Goal: pick, from 10 crystals with the zinc-blende structure, a crystal with an effective electron mass of 0.28 mₑ within 0.01 mₑ. The effective electron mass comes from r2SCAN runs in GPAW 26.7.0, one candidate at a time. Earlier calculations supply the minimum direct gap for every candidate. The table collects these values.

| candidate | minimum direct gap (eV) |
|---|---|
| GaP | 2.279 |
| MgS | 4.142 |
| AlAs | 2.617 |
| GeC | 3.800 |
| GaAs | 0.959 |
| BeTe | 4.038 |
| AlP | 3.892 |
| AgI | 1.803 |
| BAs | 3.449 |
| CdS | 1.516 |

Earlier results for crystals with the zinc-blende structure show that a larger minimum direct gap mostly goes with a larger effective electron mass. This guides the choice of the next candidate. The first candidate is GaAs, with an effective electron mass of 0.05 mₑ. To raise the value, we pick a crystal with a larger minimum direct gap, GeC at 3.800 eV. It gives 0.31 mₑ. From the last two results, a linear estimate gives a minimum direct gap of about 3.472 eV. The closest candidate left is BAs (3.449 eV), which gives 0.29 mₑ. This crystal satisfies the target of 0.28 mₑ within the tolerance, and the search closes after three runs.